Working out the biaxial strain in the (001) plane needed for a given minimum direct gap in RbMg2AsSe (I-4m2)

The question was at which biaxial strain in the (001) plane the minimum direct gap of RbMg2AsSe (I-4m2) would reach 1.505 eV, within 0.010 eV, and we answered it with HSE06 calculations in VASP. The structures we used had already been relaxed with PBEsol, a different method from the one used here. Only the settings -1.5, -1, -0.5 and 0 % are admissible for the calculations.

The first run, at 0 %, gave 1.421 eV.

That first run, at the outermost setting, gave a value that was too low. Nothing lay past it, so we went the other way to -0.5 %, and the result was 1.476 eV.

The direction was right but the step was too short. The next run, further on at -1 %, gave 1.531 eV.

In the end no setting worked. The target of 1.505 eV lay between the results for -1 % and -0.5 %, which were neighbours, but neither result fell within the tolerance. The closer one was -1 %, with 1.531 eV. A straight line between the two results reached the target at about -0.76 %.